Target: a change in volume per atom of 1.26 % within 0.10 %, among 13 bromine-doped crystals that contain sulfur. Each candidate was calculated individually with SevenNet-0 using SevenNet 0.13.0.

The table below lists the distance to the site's neighbours of each candidate as known from earlier calculations.

\begin{tabular}{lrrr}
\hline
candidate & crystal structure & defect & mean distance to neighbours (Å) \\
\hline
SrS2 & I4/mcm & Br-doped, cell of 24 atoms & 2.74 \\
Al2CS & R3m & Br-doped, cell of 28 atoms & 2.58 \\
CdAg2SnSe2S2 & Fmm2 & Br-doped, cell of 32 atoms & 3.02 \\
Sn2SeS & R-3m & Br-doped, cell of 28 atoms & 3.19 \\
Cr4AlCuS8 & F-43m & Br-doped, cell of 28 atoms & 2.59 \\
Cd4TeS3 & P-43m & Br-doped, cell of 32 atoms & 2.97 \\
Li8TeS3 & Pm-3m & Br-doped, cell of 48 atoms & 2.73 \\
CrCuS2 & R3m & Br-doped, cell of 28 atoms & 2.81 \\
Pb3SeS2 & P-1 & Br-doped, cell of 36 atoms & 3.26 \\
Mg2HgSeS2 & P3m1 & Br-doped, cell of 24 atoms & 2.89 \\
Cd2SeS & P-4m2 & Br-doped, cell of 32 atoms & 2.90 \\
Zn5Se2S3 & R3m & Br-doped, cell of 30 atoms & 2.65 \\
Mg2SnS3 & P-3m1 & Br-doped, cell of 54 atoms & 3.14 \\
\hline
\end{tabular}

Among bromine-doped crystals that contain sulfur, a larger distance to the site's neighbours has mostly gone with a larger change in volume per atom in earlier results, and the selection was made accordingly.

The calculation for Br-doped Li8TeS3, taken first, yields -0.02 %. This is below the target, so a crystal with a larger distance to the site's neighbours was chosen next: Br-doped CdAg2SnSe2S2, whose distance to the site's neighbours is 3.02 Å. It gives 2.32 %. The linear estimate from the last two results is a distance to the site's neighbours of about 2.89 Å. The closest remaining candidate is Br-doped Mg2HgSeS2, with 2.89 Å, and it yields 1.27 %. With this result within the tolerance, the search is complete. It required three runs.